Among 11 crystals of space group R-3c, one with a band gap of 5.903 eV is sought, within 0.200 eV. The candidates are calculated one by one with r2SCAN in the unnamed plane-wave code. The following values of the mean nearest-neighbour distance were calculated earlier. There is one per candidate.

| candidate | mean nearest-neighbour distance (Å) |
|---|---|
| K2Br3 | 3.2284 |
| LaMnO3 | 2.0762 |
| LuGaO3 | 1.9997 |
| Lu2S3 | 2.6468 |
| AlGaO3 | 1.8368 |
| LuYO3 | 2.1665 |
| LuAlO3 | 1.9435 |
| MgCO3 | 1.4477 |
| LuInO3 | 2.0643 |
| Al2S3 | 2.3760 |
| Ag2Cl3 | 2.6294 |

The choice of candidate relies on earlier results for crystals of space group R-3c. In those results, the band gap is mostly smaller where the mean nearest-neighbour distance is larger. Candidate one is Lu2S3. Its calculated band gap is 2.854 eV. This lies below the target. Next is LuGaO3, whose mean nearest-neighbour distance is smaller, at 1.9997 Å. Its result is 4.650 eV. The linear estimate for the mean nearest-neighbour distance is about 1.5482 Å. Of the remaining crystals, MgCO3 is closest, at 1.4477 Å. The value is 5.822 eV. This crystal meets the target. No further candidates were checked.